Calculations with mBJ in VASP, made for one candidate at a time, are to find which of 11 crystals that contain iodine has a minimum direct gap of 3.03 eV, within 0.10 eV. Relaxation of the crystal structures had been done with PBEsol before the present calculations. The candidates and their known mean atomic masses are as follows.

```json
[
  {"candidate": "SrLi4Se2I2", "structure": "P4/mmm", "mean atomic mass (u)": 58.57},
  {"candidate": "LuCuIN", "structure": "P3m1", "mean atomic mass (u)": 94.86},
  {"candidate": "BaIF", "structure": "P4/nmm", "mean atomic mass (u)": 94.41},
  {"candidate": "Li2Ag2I2O", "structure": "I4/mmm", "mean atomic mass (u)": 71.35},
  {"candidate": "Cd2PI", "structure": "R3m", "mean atomic mass (u)": 95.67},
  {"candidate": "Na2Li2I2O", "structure": "I4/mmm", "mean atomic mass (u)": 47.09},
  {"candidate": "Ca2PI", "structure": "R-3m", "mean atomic mass (u)": 59.51},
  {"candidate": "LuCuPI", "structure": "P3m1", "mean atomic mass (u)": 99.10},
  {"candidate": "TlAgI2", "structure": "I4/mcm", "mean atomic mass (u)": 141.51},
  {"candidate": "LiI", "structure": "rock salt", "mean atomic mass (u)": 66.92},
  {"candidate": "CaMgAsI", "structure": "Pmm2", "mean atomic mass (u)": 66.55}
]
```

Previous results for crystals that contain iodine show mean atomic mass and minimum direct gap mostly moving in opposite directions, those with a higher mean atomic mass having a smaller minimum direct gap. This guides the selection. The first candidate is CaMgAsI, whose minimum direct gap comes out as 2.35 eV. The result is too low. The next candidate therefore has a lower mean atomic mass: SrLi4Se2I2, at 58.57 u, which gives 2.93 eV. This crystal meets the target, and the search ends after two runs.